**Tuning the density of PrMnCo (Ima2) by biaxial strain in the (001) plane**

Search for the biaxial strain in the (001) plane that brings the density of PrMnCo (Ima2) to 9.044 g/cm³, within 0.010 g/cm³, using PBE calculations in VASP. Possible settings for the runs: -2.4, -1.2, 0 and +2.4 % only.

The first calculation, at 0 %, comes out at 8.872 g/cm³.

The result is too low, and stretching a crystal usually lowers its density. Moved to -2.4 % accordingly, which gives 9.045 g/cm³.

That meets the target of 9.044 g/cm³ within tolerance. No further runs needed.